For Sc4GaInN6 (C2/m), we seek the biaxial strain in the (001) plane that brings the volume per atom to 10.95 Å³, allowing a deviation of 0.04 Å³. The values come from UPET 0.3.1 calculations with PET-OMat-S+D3(BJ). Calculations are available at -4.5, -3, -1.5 and 0 % and at no other settings.

The search opens with a run at 0 %, which gives 11.21 Å³. It is known that stretching a crystal usually gives it more volume. Given a value that is too high, the search turns to -1.5 %, where the result is 11.02 Å³. The change was right in direction but too small. A run at -4.5 %, further along, yields 10.62 Å³. The target lies between the results at -4.5 % and -1.5 %, so the next run is at -3 %, between the two. It gives 10.82 Å³. No available setting meets the target of 10.95 Å³ within the tolerance. It lies between the results for -3 % and -1.5 %, which are neighbours, and the nearer one is -1.5 %, giving 11.02 Å³. Joining the two results by a straight line gives about -2.0 %.